Question: at which pressure does the lattice parameter c of HfTi2NbSi4 (Pmmm) reach 7.5489 Å, within 0.0020 Å? Calculations with PBE in the unnamed plane-wave code answer it. Runs are possible only at 0, 2, 4 and 6 GPa.

Starting at 6 GPa, the calculation returns 7.5420 Å. Because pressure usually shortens the lattice parameters, a value that is too low calls for a step toward 2 GPa. That run yields 7.5654 Å. By a straight line through the two latest runs, the target falls at about 4.8 GPa. The closest setting, 4 GPa, yields 7.5537 Å. No setting reaches 7.5489 Å within the tolerance. 4 GPa and 6 GPa are neighbours, and their results bracket the target, but neither lies within the tolerance. The closest is 4 GPa, with 7.5537 Å. A straight line between the two results reaches 7.5489 Å at about 4.8 GPa.